Which share of Nb replaced by Ta gives Nb (bcc) the density we want?

Calculations with PBEsol, run in GPAW 26.7.0, are used here to find the share of Nb replaced by Ta that brings the density of Nb (bcc) to 14.3 g/cm³ within 0.4 g/cm³. Not every setting is open to calculation. Runs can be carried out at 0, 25, 50, 75 and 100 % only.

To begin with, a calculation at 25 % yields 10.9 g/cm³. Too low, then. To learn which way the value moves, a second calculation at 50 % follows, and it yields 12.9 g/cm³. Drawing a straight line through the last two results points to roughly 68 %. The closest setting on offer, 75 %, yields 15.0 g/cm³. No available setting hits the target. Between the neighbouring settings 50 % and 75 %, the results bracket 14.3 g/cm³ without either being close enough. Of the pair, 75 % comes nearest, at 15.0 g/cm³. Drawing a straight line between the two results suggests the target would be met at about 67 %.

All the runs mentioned so far appear in the table below, listed in the order in which they were made.

| share replaced (%) | density (g/cm³) |
|---|---|
| 25 | 10.9 |
| 50 | 12.9 |
| 75 | 15.0 |